Reaching a target density in InCuTe2 (I-42d) through the biaxial strain in the (110) plane

The question is at which biaxial strain in the (110) plane the density of InCuTe2 (I-42d) reaches 5.64 g/cm³, within 0.01 g/cm³. I answered it with PBE calculations in VASP. We can run the calculations at 0, +0.75, +1.5 and +2.25 % and at no other setting.

The first run, at 0 %, gives 5.75 g/cm³. So far the value is too high. The next setting follows from the fact that stretching a crystal usually lowers its density, which points to +0.75 %. Its result is 5.70 g/cm³.

Drawing a straight line through the last two results gives roughly +1.65 %. The next run is at +1.5 %, the nearest available setting, and gives 5.64 g/cm³. With this result inside the tolerance, the search is complete after three runs.